## Progress on a search of crystals of space group Fmm2 by effective electron mass

We are looking for a crystal among 10 crystals of space group Fmm2 whose effective electron mass is 0.15 mₑ, to within 0.02 mₑ. Each candidate is calculated with r2SCAN in GPAW, one after the other.

Below are the values of band gap for all candidates, as obtained in earlier calculations.

```
candidate	band gap (eV)
Si3SnO8	4.272
ZrSi3O8	5.423
Cs2SiCl3F3	5.325
Si3GeO8	5.559
Pb4TeSeS2	0.753
Mg2Ge2SeC2S	0.776
Cs2Tl2Br3Cl3	0.862
Cs2TeI3Cl3	1.885
Si9GeSn2	0.371
Al2GaInSb2As2	0.614
```

Earlier results for crystals of space group Fmm2 show that those with a larger band gap mostly have a larger effective electron mass. We use this to guide the choice of candidates.

A first run for Si3GeO8 yields 0.62 mₑ. The target lies lower, so we went to a crystal with a smaller band gap: Cs2TeI3Cl3, at 1.885 eV, which gives 0.48 mₑ. Since the value is too high, we picked Al2GaInSb2As2, which has a smaller band gap of 0.614 eV. The result is 0.14 mₑ. This crystal is the one we were looking for, so the search stops here.